Which of 14 crystals of space group C2/m reaches a minimum optical phonon frequency of 66.72 cm⁻¹ within 6.00 cm⁻¹? I address this with PBEsol calculations in Quantum ESPRESSO 7.5, one candidate after another.

From earlier calculations, I have the following values of bulk modulus for the candidates.

| candidate | bulk modulus (GPa) |
|---|---|
| ZrIn2F6 | 14.43 |
| Y2Si2O7 | 144.92 |
| Al2O3 | 192.75 |
| Mg2ZnCdS4 | 83.50 |
| Mg3ZnSe4 | 68.68 |
| Y2C3N6 | 108.68 |
| Mg3ZnO4 | 164.22 |
| Na2GaCoO4 | 138.71 |
| TiO2 | 194.96 |
| YSc2InN4 | 187.59 |
| In2Si2O7 | 162.20 |
| MoP2 | 196.09 |
| ScInN2 | 193.09 |
| KHgTe | 21.20 |

Among crystals of space group C2/m, a higher bulk modulus has mostly gone with a higher minimum optical phonon frequency in earlier results, and I rely on this to choose among the candidates.

A first calculation for YSc2InN4 yields 115.47 cm⁻¹. Since the value is too high, the next candidate should have a lower bulk modulus. I take Y2C3N6 (108.68 GPa), which yields 108.89 cm⁻¹. The value lies above the target, so I select Mg3ZnSe4, with a lower bulk modulus of 68.68 GPa. I find 69.51 cm⁻¹. This crystal matches the target of 66.72 cm⁻¹ within the tolerance, so it is the one I was looking for. The search took three runs.